There are 11 crystals that contain tellurium to choose from, and the one wanted has an effective electron mass of 0.226 mₑ, to within 0.020 mₑ. Its effective electron mass is found by calculations with PBEsol in FLEUR MaX-R8.1, done for one candidate after another. For the relaxation of the crystal structures, PBE was used, a different method from the one behind these values. From previous calculations, the band gap is known for all of the candidates. These values are collected in the table.

```
candidate     structure  band gap (eV)
RbInTe2          I4/mcm           1.08
ZnCdTeSe           P3m1           0.54
KInTe2           I4/mcm           0.96
NaCuTe           P4/nmm           0.52
CsRbTeBr6         F-43m           2.08
NaBiTeSe           P3m1           1.15
CsKTeCl6          F-43m           2.61
Li2Te      antifluorite           2.39
Zn2TeSe            P3m1           0.36
NaAgTe           P4/nmm           0.33
ZnCdTe2             R3m           0.53
```

Previous results for crystals that contain tellurium indicate that the effective electron mass is mostly larger where the band gap is larger. This relation guided the search.

The search starts with ZnCdTe2, which gives 0.054 mₑ. The result lies below the target, so NaBiTeSe is tried next, as its band gap is larger (1.15 eV). It gives 0.529 mₑ. The value is too high. The next choice is therefore ZnCdTeSe, which has a smaller band gap of 0.54 eV, and its result is 0.062 mₑ. A linear estimate points to a band gap of about 0.75 eV. Among the remaining crystals, KInTe2 is closest (0.96 eV). For it, 0.287 mₑ is found. At this point the search has to end. The results so far, read together with the rule we followed, point to a band gap somewhere between 0.54 eV and 0.96 eV, but there is no candidate left to try in that interval. Of the four runs, the one for KInTe2 came nearest, giving 0.287 mₑ.